Control of the lattice parameter a of MgO (rock salt) by the pressure

Calculations with PBE in GPAW 26.7.0 locate the pressure at which the lattice parameter a of MgO (rock salt) comes to 4.2420 Å, accepting a deviation of 0.0030 Å. We compute this quantity only at 0, 1.5, 3, 4.5 and 6 GPa.

Starting at 4.5 GPa, we obtain a value of 4.2147 Å. So far the value is too low. The known trend that pressure usually shortens the lattice parameters points toward 1.5 GPa, and the run there produces 4.2406 Å. This result lies within the tolerance, and the search ends.